# Selecting among crystals of four elements by effective hole mass

Among 9 crystals of four elements, the one with an effective hole mass of 0.39 mₑ, within 0.09 mₑ, was sought by calculating one candidate after another with LDA in Quantum ESPRESSO 7.5. The geometries were taken from an earlier relaxation with r2SCAN. Earlier calculations give the minimum direct gap of every candidate, and these values are collected in the following table.

```
candidate	minimum direct gap (eV)
ScAl2B5P8 (Cm)	0.354
MgScGaO4 (R3m)	3.285
Zr2Si2SO7 (Cm)	3.052
ZnH2SO5 (P-1)	4.414
CsPbI2Br (P4/mmm)	1.317
Ca2H3NO6 (P-62m)	3.362
LiPbBO4 (I-4)	1.728
Pb5Te2SeS2 (I4mm)	0.593
LaScB2O6 (R-3)	4.617
```

The choice of candidates was guided by a trend seen earlier for crystals of four elements: where the minimum direct gap is larger, the effective hole mass is mostly larger as well.

1. Ca2H3NO6 is taken first, and its effective hole mass comes to 3.20 mₑ.
2. To bring the value down, the search moves to a smaller minimum direct gap and takes ScAl2B5P8 (0.354 eV), which gives 0.34 mₑ.

That matches 0.39 mₑ within the tolerance, so this crystal is the one being looked for.